Setting the lattice parameter a of BeSe (zinc blende) through the share of Se replaced by S

We search for the share of Se replaced by S that brings the lattice parameter a of BeSe (zinc blende) to 5.191 Å ± 0.010 Å. All runs use PBE in GPAW. Only the settings 0, 25, 50, 75 and 100 % can be used.

We start at 100 %. The result is 4.885 Å.

The first run used a setting at one end of the range. Its result was too low. Only settings on one side remain, so the next run uses 50 %. It gives 5.035 Å.

We go further in the same direction, to 0 %. The result is 5.185 Å.

The target is met within the tolerance, and the search is complete.